This search determines the biaxial strain in the (110) plane that gives BeS (zinc blende) a volume per atom of 14.031 Å³ within 0.030 Å³. Each run is a PBEsol calculation in VASP. The available settings are limited to -1.5, -0.75, 0, +0.75 and +1.5 %.

Starting at +0.75 %, the result is 14.345 Å³. The next run uses 0 % and gives 14.182 Å³. It was chosen because the value so far is too high and stretching a crystal usually gives it more volume. Fitting a straight line to the last two results puts the target near -0.69 %. The run is made at -0.75 %, the nearest available setting, giving 14.023 Å³. This run is within the tolerance. No further settings are tried.